A target volume per atom of 26.5 Å³ for Zn2HgSe3 (Imm2), within 0.1 Å³, is approached by varying the share of Zn replaced by Mg, with each run computed using MACE-MPA-0 in MACE. Calculations were restricted to 0, 25, 50, 75 and 100 %.

A value of 25.9 Å³ results from the initial calculation at 0 %. The value from the first run at an extreme setting was found to be too low, which left settings on one side only. 50 % was taken next and gave 27.1 Å³. From a straight line through the two most recent results, the target is expected at about 25 %. At 25 %, the nearest available setting, 26.5 Å³ is obtained. The result falls within the tolerance, and the search was terminated at this point.